## Finding a suitable effective electron mass among crystals of three elements

The task is to find which of 11 crystals of three elements has an effective electron mass of 0.251 mₑ, within 0.030 mₑ. We shall calculate the effective electron mass with PBEsol in VASP 6.6.1, taking one candidate after another. Before we begin, it helps to look at the minimum direct gap of each candidate, known from earlier calculations.

```
candidate              minimum direct gap (eV)
In4GeO8 (C2/m)                           1.304
ZrHfO4 (I4_1/a)                          4.243
Hf2TiO6 (C222)                           4.410
ThZnSe3 (Cmcm)                           0.663
Zn3HgSe4 (Cm)                            0.450
CsAgF2 (P4/mmm)                          1.695
Na3AuO (Pm-3m)                           0.987
HfTiO4 (Pmmn)                            2.247
NbFeSb (half-Heusler)                    1.230
Na4PbO4 (P-1)                            1.347
Na7AgO4 (R-3m)                           1.096
```

Earlier results for crystals of three elements show that those with a larger minimum direct gap mostly have a larger effective electron mass. We use this to guide our choice.

We start with Zn3HgSe4, whose effective electron mass comes out as 0.052 mₑ.

Too low. Following the rule of thumb, we move to a larger minimum direct gap and try Na7AgO4 (1.096 eV), which gives 0.459 mₑ.

The last two results define a straight line that reaches the target at a minimum direct gap of about 0.766 eV. ThZnSe3, with 0.663 eV, is the closest of the remaining crystals, and it gives 0.195 mₑ.

Using a linear estimate from the last two results, the target should lie at a minimum direct gap of about 0.755 eV. The nearest candidate left is Na3AuO, at 0.987 eV, which gives 0.234 mₑ.

That is close enough to the target of 0.251 mₑ, so the search ends with this crystal.